Locating a target volume per atom among crystals that contain bismuth

Calculations with PBEsol in GPAW, made for one candidate at a time, are to find which of 12 crystals that contain bismuth has a volume per atom of 26.240 Å³, within 0.600 Å³. For all candidates, the mean atomic mass is known beforehand. It is listed below.

| candidate | structure | mean atomic mass (u) |
|---|---|---|
| Bi3As5 | R3m | 125 |
| AgBiS2 | R3m | 95 |
| ScAlBi2O6 | P-6m2 | 59 |
| AlTlBi2 | P4/mmm | 162 |
| Y5Bi3 | P6_3/mcm | 134 |
| CsRbAgBiF6 | F-43m | 65 |
| VAl2BiO6 | R3 | 41 |
| TiBi | rock salt | 128 |
| Cs2InBiF6 | Fm-3m | 70 |
| B3BiAs2 | P3m1 | 65 |
| BaFe2BiP | I4mm | 98 |
| InBiSb2 | P-4m2 | 142 |

Since earlier results for crystals that contain bismuth mostly pair a higher mean atomic mass with a larger volume per atom, the candidates are chosen accordingly.

1. For InBiSb2, the first candidate, the calculated volume per atom is 38.845 Å³.
2. The value exceeds the target, so the search moves to a lower mean atomic mass, taking Cs2InBiF6 (70 u). Its result is 22.391 Å³.
3. The last two results, joined by a straight line, point to a mean atomic mass of about 87 u. The next candidate is AgBiS2, whose mean atomic mass of 95 u comes closest, and it gives 25.974 Å³.

This crystal is therefore the one sought, and the search ends.